Which biaxial strain in its plane gives SnPbSeS (single layer) a band gap of 2.288 eV, within 0.010 eV? Runs with GLLB-SC in GPAW settle it. All geometries come from an earlier relaxation with LDA. The available settings are -1.5, -0.75, 0, +0.75 and +1.5 %, and no others can be run.

A run at −0.75 % yields 2.152 eV. This falls short of the target. To find the direction, a second run is made at −1.5 %. The result is 2.131 eV. The last step moved away from the target, so the search turns to 0 % on the other side. It gives 2.213 eV. A straight line through the two latest runs points to about +1.37 %. The run at +1.5 %, closest to it, gives 2.392 eV. A linear estimate from the last two runs puts the target near +0.63 %. The closest setting, +0.75 %, gives 2.295 eV. This is within the tolerance of the target, so the search ends.

Below are the runs in sequence, as described above.

<table>
<tr><th>strain (%)</th><th>band gap (eV)</th></tr>
<tr><td>−0.75</td><td>2.152</td></tr>
<tr><td>−1.5</td><td>2.131</td></tr>
<tr><td>0</td><td>2.213</td></tr>
<tr><td>1.5</td><td>2.392</td></tr>
<tr><td>0.75</td><td>2.295</td></tr>
</table>